Task: find the biaxial strain in the (001) plane at which the in-plane stress of Mo2C (Pbcn) reaches 3.05 GPa within 0.60 GPa, using LDA calculations in the unnamed plane-wave code. The search is restricted to the settings -1, -0.5, +0.5 and +1 %.

Start at +1 %, which gives 5.64 GPa. So far the value is too high, and more stretching needs more tensile stress. This points to +0.5 %, giving 2.89 GPa. This matches 3.05 GPa within the tolerance. The search ends after two runs.